To find which of 12 crystals of space group P2_1/m came to a mean nearest-neighbour distance of 1.861 Å, within 0.040 Å, candidates were calculated singly in UPET with PET-OMat-S+D3(BJ). The candidates are listed below with their known mean atomic mass.

<table>
<tr><th>candidate</th><th>mean atomic mass (u)</th></tr>
<tr><td>ZrHfSe4</td><td>97.60</td></tr>
<tr><td>Ge2SnN4</td><td>45.71</td></tr>
<tr><td>InBiSe3</td><td>112.14</td></tr>
<tr><td>Ag2CO3</td><td>45.96</td></tr>
<tr><td>W2SeS3</td><td>90.47</td></tr>
<tr><td>Nb2O5</td><td>37.97</td></tr>
<tr><td>BaCSNCl</td><td>46.17</td></tr>
<tr><td>ZrHfO4</td><td>55.62</td></tr>
<tr><td>SnH9C3Cl</td><td>14.23</td></tr>
<tr><td>YP5</td><td>40.63</td></tr>
<tr><td>In3BiS6</td><td>74.58</td></tr>
<tr><td>Ge2SiN4</td><td>32.77</td></tr>
</table>

Among crystals of space group P2_1/m, a higher mean atomic mass had mostly gone with a larger mean nearest-neighbour distance in earlier results. The choice was guided by this.

The search began with InBiSe3, which gave 2.774 Å.

Too high. The search moved to a lower mean atomic mass and chose ZrHfO4, at 55.62 u, which gave 2.065 Å.

Drawing a straight line through the previous two results pointed to a mean atomic mass of about 39.36 u. Among those left, YP5 (40.63 u) was closest. Its result was 2.290 Å.

For YP5, the result departed from the target in spite of its mean atomic mass, so the rule of thumb did not fully hold. To bring the value down, SnH9C3Cl was calculated next, its mean atomic mass being 14.23 u and thus lower. The result was 1.266 Å.

A straight line through the last two results put the target at a mean atomic mass of about 29.57 u. Of the remaining candidates, Ge2SiN4 came nearest, at 32.77 u, and it gave 1.779 Å.

From the last two results, a straight line gave a mean atomic mass of about 35.73 u for the target. Nb2O5, at 37.97 u, was the nearest remaining crystal and gave 1.866 Å.

With this result the crystal sought was found, and no further candidates were calculated.